This search looks for a crystal among 9 crystals of space group P2/c whose minimum optical phonon frequency comes to 49.3 cm⁻¹, to within 3.0 cm⁻¹. Each is calculated in turn with PET-MAD-S 1.6 in UPET.

For each candidate, mean nearest-neighbour distance is already known from earlier calculations:

| candidate | mean nearest-neighbour distance (Å) |
|---|---|
| CsSbSe2 | 2.8225 |
| ZrHfO4 | 2.0649 |
| PdSn2Pb2 | 2.8455 |
| ZrSiO4 | 1.8078 |
| MgWS4 | 2.3240 |
| AlAgMo2O8 | 1.8474 |
| KSbSe2 | 2.7566 |
| AlAgTe2O8 | 1.9106 |
| ZrTiO4 | 1.9525 |

Among crystals of space group P2/c, earlier results link a larger mean nearest-neighbour distance to a lower minimum optical phonon frequency in most cases. The search uses this to pick the next candidate.

Starting with ZrTiO4, the minimum optical phonon frequency comes out as 108.2 cm⁻¹.

This is too high, so a crystal with a larger mean nearest-neighbour distance comes next: KSbSe2, whose mean nearest-neighbour distance is 2.7566 Å. It gives 24.0 cm⁻¹.

Result too low. Next candidate MgWS4, mean nearest-neighbour distance 2.3240 Å, smaller than before. Result 50.6 cm⁻¹.

That matches the target of 49.3 cm⁻¹, so this crystal is the answer. Search closed after three runs.